### Finding the share of Sc replaced by Mn that gives ScS (rock salt) the wanted density

At which share of Sc replaced by Mn does the density of ScS (rock salt) reach 3.87 g/cm³, within 0.02 g/cm³? I answer this question with r2SCAN calculations in VASP. For this question, I am limited to 0, 25, 50, 75 and 100 %.

I start with a run at 25 % and obtain 3.74 g/cm³. That is too low, and a single run does not tell me which way to go, so I make a second run at 75 %. It gives 3.99 g/cm³.

A linear estimate based on the last two runs gives about 51 %. Since 50 % is the nearest setting available, I run it and find 3.88 g/cm³. That meets the tolerance, and the search is complete.